We sought, among 15 crystals of space group P-3m1, a crystal with a Debye temperature of 250 K to within 20 K. Candidates were calculated one after another with WC using SIESTA. As a starting point, the table below lists the volume per atom of each candidate as obtained in earlier calculations.

```json
[
  {"candidate": "Al2InF9", "volume per atom (Å³)": 13.852},
  {"candidate": "GeSn", "volume per atom (Å³)": 29.419},
  {"candidate": "CaMg2N2", "volume per atom (Å³)": 13.218},
  {"candidate": "Cd2PbSe2S", "volume per atom (Å³)": 23.650},
  {"candidate": "CuPtSn2", "volume per atom (Å³)": 19.566},
  {"candidate": "ScInCu2O4", "volume per atom (Å³)": 13.219},
  {"candidate": "KTiS2", "volume per atom (Å³)": 20.025},
  {"candidate": "CdPb2Te3", "volume per atom (Å³)": 31.509},
  {"candidate": "CsLi3S2", "volume per atom (Å³)": 31.288},
  {"candidate": "CaMg2As2", "volume per atom (Å³)": 23.221},
  {"candidate": "Mg3SeO2", "volume per atom (Å³)": 13.030},
  {"candidate": "CaMg2Bi2", "volume per atom (Å³)": 29.935},
  {"candidate": "HgPb2Te3", "volume per atom (Å³)": 31.514},
  {"candidate": "YIn2N3", "volume per atom (Å³)": 13.338},
  {"candidate": "Pb3Te2S", "volume per atom (Å³)": 31.130}
]
```

Earlier results establish a tendency within crystals of space group P-3m1: those with a larger volume per atom mostly have a lower Debye temperature. The candidates were chosen with this in mind. The first candidate, CaMg2Bi2, gives a Debye temperature of 222 K. Since the result is too low, GeSn, whose volume per atom is smaller at 29.419 Å³, was calculated next, giving 218 K. The value for GeSn departs further from the target, against the expected trend, so the volume per atom evidently does not determine the outcome alone. With the value below the target, the search moved to Cd2PbSe2S, a crystal with a smaller volume per atom (23.650 Å³), which gives 239 K. With the tolerance met, this crystal is identified as the one sought.